# Screening crystals that contain titanium for a target volume per atom

One of 13 crystals that contain titanium is wanted with a volume per atom of 13.71 Å³, within 0.20 Å³. Candidates are calculated one at a time with PET-OMat-S, using UPET. Each candidate comes with a known mean atomic mass, collected in the table below.

```
candidate            mean atomic mass (u)
Ca2TiMnO6 (P4/mmm)                   27.9
Ca2TiSnO6 (P4/mmm)                   34.3
TiTaVGe3 (Imm2)                      82.9
Ti4SN4O (Cm)                         29.6
Hf3Ti2Ta3Si8 (Pmm2)                  87.4
TiNbAl3Ni3 (R3m)                     49.7
La2TiRuO6 (Fm-3m)                    52.3
Ti3Cu7Mo3 (R3m)                      67.4
GdTiGe (I4/mmm)                      92.6
TiTaN (P4/nmm)                       80.9
ZrHfTiN3 (P3m1)                      59.9
Ti3SnO8 (C222)                       32.5
TiNb3Al2Rh6 (P-3m1)                  83.2
```

For crystals that contain titanium, previous calculations show that those with a higher mean atomic mass usually also have a larger volume per atom, and the search makes use of this trend. For Ca2TiMnO6, the first crystal tried, the result is 11.37 Å³. Since the value is below the target, the search moves to a crystal with a higher mean atomic mass, namely TiNbAl3Ni3 (49.7 u), which gives 13.80 Å³. This result is close enough to the target of 13.71 Å³, which makes this crystal the one sought.